This search asks which of 10 point defects in crystals that contain selenium reaches a maximum gap near the Fermi level of 2.29 eV, within 0.06 eV. We use HSE06 in VASP and calculate one candidate at a time.

For each candidate, the distance to the site's neighbours is known from previous calculations. These values are collected here.

```
candidate      crystal structure                                             defect  mean distance to neighbours (Å)
ZnHgSeS                       Cm  12.5% Au, −3% biaxial strain in the (10-10) plane                            2.538
Mo3Se4                       R-3                          I-doped, cell of 28 atoms                            2.763
Sn4Se7S                        –                  Sb-doped, sheet, cell of 36 atoms                            2.917
AlCdAsSe                     R3m                         Hg-doped, cell of 28 atoms                            2.665
ZnSe                 zinc blende                         Cd-doped, cell of 54 atoms                            2.613
SrCuSeF                   P4/nmm                                             25% Na                            2.321
MgPSe3                         –                  Bi-doped, sheet, cell of 40 atoms                            2.584
PbSe                   rock salt                                           6.25% Na                            3.065
Ge2TeSe                        –                                      25% Br, sheet                            2.980
Ag2HgSiTe2Se2                 C2                         Li-doped, cell of 32 atoms                            2.688
```

To choose among the candidates, we relied on a trend seen in earlier results for point defects in crystals that contain selenium: a larger distance to the site's neighbours mostly goes with a smaller maximum gap near the Fermi level. First we calculate I-doped Mo3Se4, which gives 1.60 eV. That lies below the target, so we move to ZnHgSeS with 12.5% Au, which has a smaller distance to the site's neighbours of 2.538 Å. The calculation gives 0.83 eV. Against the rule of thumb, ZnHgSeS with 12.5% Au takes us further from the target. The distance to the site's neighbours is clearly not the whole story, but the search goes on. Since we are below the target, we look for a smaller distance to the site's neighbours. For SrCuSeF with 25% Na it is 2.321 Å, and the result is 2.25 eV. This crystal is therefore the one we set out to find, with 2.29 eV as the target, and no further candidates needed checking.